Finding a wanted band gap among crystals of 5 elements

The task is to identify, from 9 crystals of 5 elements, a crystal whose band gap equals 2.868 eV within 0.100 eV. I proceed candidate by candidate, calculating the band gap with PBE in ABINIT 10.8.3.

From earlier calculations, the formation energy of each candidate is already known. I list these values in the following table.

\begin{tabular}{lr}
\hline
candidate & formation energy (eV/atom) \\
\hline
NaTeH6O6F (R3) & -1.19 \\
BaSrHfTiO6 (Amm2) & -3.21 \\
ZrSi3GeSnN8 (Pm) & -0.54 \\
Zr4HfTi2NbSi8 (Pm) & -0.82 \\
ZrHfTiPb3O9 (Cm) & -2.41 \\
Ti2Si2SN4O (Cm) & -1.37 \\
ZnBe2Cd3Se5S (P3m1) & -0.60 \\
CsRbScInF6 (F-43m) & -3.04 \\
TiTaVMoSi8 (Pmm2) & -0.30 \\
\hline
\end{tabular}

To choose among the candidates, I rely on a trend seen in earlier results for crystals of 5 elements: where the formation energy is higher, the band gap is mostly smaller. The search starts with CsRbScInF6. Its band gap is 4.079 eV. As the value is too high, I went on to Ti2Si2SN4O, whose formation energy of -1.37 eV/atom is higher. The calculation gives 1.988 eV. On a linear estimate, the target corresponds to a formation energy of about -2.07 eV/atom. Among the candidates not yet tried, ZrHfTiPb3O9 is closest with -2.41 eV/atom. Its result is 2.824 eV. With this, I have found the crystal sought. The search took three runs.